This entry tracks the search for the pressure that brings the product of resistivity and mean free path of TiB2 (P6/mmm) to 23.015 ×10⁻¹⁶ Ω m², within 0.020 ×10⁻¹⁶ Ω m², using PBE calculations in VASP. We only have calculations at 0, 1.5, 3 and 4.5 GPa, so those are the settings to choose from.

Starting at 4.5 GPa, we get 22.931 ×10⁻¹⁶ Ω m². At the end of the range, the first run gave a value that is too low. That leaves settings on one side only. Next is 1.5 GPa, which gives 23.138 ×10⁻¹⁶ Ω m².

A linear estimate from the last two runs points to about 3.3 GPa. We use 3 GPa, the closest setting available, and get 23.015 ×10⁻¹⁶ Ω m². That is within the tolerance, so the search stops here.

Below is every run from this entry, sorted by when it was made.

```
pressure (GPa)  resistivity × mean free path (×10⁻¹⁶ Ω m²)
4.5                                                 22.931
1.5                                                 23.138
3                                                   23.015
```